Reaching a target lattice parameter c in TiSi3O8 (P3m1) by adjusting the share of Si replaced by Sn

We seek the share of Si replaced by Sn at which TiSi3O8 (P3m1) has a lattice parameter c of 9.6441 Å, to within 0.0600 Å. The answer comes from rigid-ion Morse calculations run in LAMMPS. No settings other than 0, 33.3, 66.7 and 100 % can be run.

The initial run is made at 0 % and gives 8.8385 Å. The opening run, at an outermost setting, returned a value below the target. All remaining candidates lie on one side of it. The search continues with 33.3 %, which gives 9.2483 Å.

Fitting a straight line through the last two runs suggests about 65 %. At 66.7 %, the nearest available setting, the value is 9.6710 Å. The target of 9.6441 Å is thus met within the tolerance. The search ends after three runs.